I looked for the thickness of a film with (101) faces at which BaSrH4 (P4/mmm) has a minimum direct gap of 1.76 eV, allowing 0.06 eV either way, and used PBE in Quantum ESPRESSO for every run. Runs can be done at 3.5, 7.1, 10.6 and 14.1 Å and at no other setting.

I started at 3.5 Å, which gave 2.71 eV. The first run, made at the limit of the available settings, produced a value that was too high. All remaining candidates therefore lay on one side of it, and of these I took 7.1 Å, which gave 2.17 eV. That moved toward the target without reaching it. I continued to 10.6 Å and got 1.72 eV. Since this lies within the tolerance, no further runs were needed. The search took three runs in total.

The runs described above appear in the table below, earliest first.

| thickness (Å) | minimum direct gap (eV) |
|---|---|
| 3.5 | 2.71 |
| 7.1 | 2.17 |
| 10.6 | 1.72 |